## Search over strain along [0001] under uniaxial stress for a given band gap of CdZnS2 (P3m1)

This part of the data set records a search for the strain along [0001] under uniaxial stress that brings the band gap of CdZnS2 (P3m1) to 1.20 eV, to within 0.01 eV, using calculations with PBEsol in VASP. Calculations in this data set can be run only at -1, 0, +1 and +2 %, and no intermediate settings are available.

The first run, at 0 %, gives 1.25 eV. This is too high, and a single run does not show which way to move, so a second run is made at +2 %, which gives 1.14 eV.

From a straight line through the previous two points, the target should lie at about +0.9 %. The run at +1 %, the closest setting available, returns 1.20 eV. This meets the target of 1.20 eV within the tolerance, and the search stopped after three runs in total.